We look for a crystal with a density of 9.49 g/cm³, give or take 0.10 g/cm³, among 9 crystals of space group R-3m that contain nitrogen. The density is computed for one candidate after another, with PBE+D3 in CP2K 2026.2.

Below is the mean atomic mass for all candidates, known before the search starts.

```
candidate,mean atomic mass (u)
MgAl2N2,21.26
Li7Au2N3,40.38
Sr2IN,79.04
MgTl2N2,92.22
MgIn2N2,56.39
Li7Cu2N3,18.14
Sr2NCl,56.17
MgGa2N2,38.35
Ca2N,31.39
```

To pick the next candidate, it helps that in earlier results for crystals of space group R-3m that contain nitrogen, those with a higher mean atomic mass mostly had a higher density.

We start with Ca2N, which gives a density of 2.19 g/cm³.

Too low a value calls for a higher mean atomic mass. The candidate Sr2IN, with 79.04 u, is calculated next and gives 4.90 g/cm³.

Below the target. MgTl2N2 has a higher mean atomic mass, 92.22 u, and gives 9.47 g/cm³.

That fits the target of 9.49 g/cm³, so this crystal is the answer.